Our aim was to find a candidate among 16 crystals that contain aluminium with a formation energy within 0.030 eV/atom of -0.812 eV/atom. The calculations were done one crystal at a time in SIESTA 5.4.2 with LDA. The table below lists the mean nearest-neighbour distance of each candidate, taken from earlier calculations.

```
candidate,structure,mean nearest-neighbour distance (Å)
AlIn2Sb3,C222,2.706
Ti3Al2Mo3C4,P-3m1,2.197
AlGa4AsP4,R3m,2.355
TiNbAl4,Amm2,2.679
AlGe2SbSe5,P3m1,2.694
AlGaSbAs,I2_12_12_1,2.503
InAlSb2,P3m1,2.694
AlGa2As2N,I-4m2,2.238
AlMo3,Pm-3n,2.524
AlIn5Sb4As2,Cm,2.644
AlGa2InSb4,Pmm2,2.666
AlGaIn3As5,R3m,2.515
TaAl5,R-3c,2.713
AlGa2InSbAs3,Cm,2.492
Al2B2SbN3,Cm,1.680
Y3Al2InN6,P3m1,2.056
```

Earlier results for crystals that contain aluminium show that those with a larger mean nearest-neighbour distance mostly have a higher formation energy. We used this to guide which candidate to try.

First we calculated AlGa2As2N: -0.319 eV/atom. The value is above the target, so we picked Al2B2SbN3, which has a smaller mean nearest-neighbour distance (1.680 Å). Its result is -0.805 eV/atom. Since this is within the tolerance of the target, we can stop here.